# Selection by lattice parameter a among crystals of space group P4/nbm

This entry records a search among 12 crystals of space group P4/nbm for one with a lattice parameter a of 5.929 Å, to within 0.070 Å. Candidates are calculated one after another using PBE in VASP 6.6.1. For all candidates, the mean atomic mass is available in advance. The values are as follows.

```json
[
  {"candidate": "Tb2Ga12Co", "mean atomic mass (u)": 80.9},
  {"candidate": "ZrGeO4", "mean atomic mass (u)": 38.0},
  {"candidate": "Tm2Al12Ni", "mean atomic mass (u)": 48.0},
  {"candidate": "Dy2Al12Ni", "mean atomic mass (u)": 47.2},
  {"candidate": "ZrHfO4", "mean atomic mass (u)": 55.6},
  {"candidate": "SnCO4", "mean atomic mass (u)": 32.5},
  {"candidate": "Dy2Ga12Ni", "mean atomic mass (u)": 81.4},
  {"candidate": "PbCO4", "mean atomic mass (u)": 47.2},
  {"candidate": "GeCO4", "mean atomic mass (u)": 24.8},
  {"candidate": "ZrTiSe4", "mean atomic mass (u)": 75.8},
  {"candidate": "Hf4AlGa", "mean atomic mass (u)": 135.1},
  {"candidate": "SiCO4", "mean atomic mass (u)": 17.3}
]
```

Previous results for crystals of space group P4/nbm point to a common tendency, namely that a higher mean atomic mass mostly accompanies a larger lattice parameter a. This informs the choice.

Starting with Tm2Al12Ni, the result was 5.855 Å. As the value is too low, the search moved to a higher mean atomic mass, choosing ZrHfO4 (55.6 u). The calculation gave 5.134 Å. The rule of thumb did not hold for ZrHfO4, whose result lies further from the target. The mean atomic mass alone is not decisive, so the search proceeds. As the value is too low, the search moved to a higher mean atomic mass, choosing Dy2Ga12Ni (81.4 u). The calculation gave 6.005 Å. The straight line through the two latest results met the target at a mean atomic mass of about 79.1 u, and Tb2Ga12Co, at 80.9 u, was the nearest candidate left. It gave 5.960 Å. This identifies the crystal in question, and no further candidates were examined.